A target volume per atom of 15.761 Å³, with a tolerance of 0.040 Å³, is set for Hf3TiAl2C2 (P3m1). The required biaxial strain in the (10-10) plane is located by calculations with PET-MAD-S 1.6 in UPET. No settings other than -1.5, -0.75, 0, +0.75 and +1.5 % can be used for runs.

The initial calculation is performed at +0.75 % and yields 15.948 Å³. The value obtained so far is too high. Since stretching a crystal usually gives it more volume, −0.75 % was run next, and 15.568 Å³ was obtained. The last two runs, joined by a straight line, point to about +0.01 %. The nearest setting that can be used is 0 %, where 15.759 Å³ is found. The result at 0 %, 15.759 Å³, is within the tolerance, so 0 % is taken as the answer.

All runs are reported below in the sequence in which they were performed.

| strain (%) | volume per atom (Å³) |
|---|---|
| 0.75 | 15.948 |
| −0.75 | 15.568 |
| 0 | 15.759 |